The strain along [0001] under uniaxial stress at which Mn3Ge (P6_3/mmc) attains a given density of states near the Fermi level

The question is at which strain along [0001] under uniaxial stress the density of states near the Fermi level of Mn3Ge (P6_3/mmc) reaches 1.15 states/eV per atom, within 0.01 states/eV per atom. Calculations with PBEsol in FLEUR provide the answer. The underlying structures are those obtained from an earlier relaxation with r2SCAN. Calculations are available only at -0.75, 0, +0.75 and +1.5 %, so the search is confined to these settings.

The first calculation, at 0 %, gives 1.18 states/eV per atom. The value is too high, but the direction of the required change is not yet known. A calculation at -0.75 % gives 1.21 states/eV per atom.

A linear estimate based on the two most recent runs places the target near +0.75 %, so the next calculation is made at +0.75 %, the closest available setting. It yields 1.14 states/eV per atom. This lies within the tolerance, and the search ended there.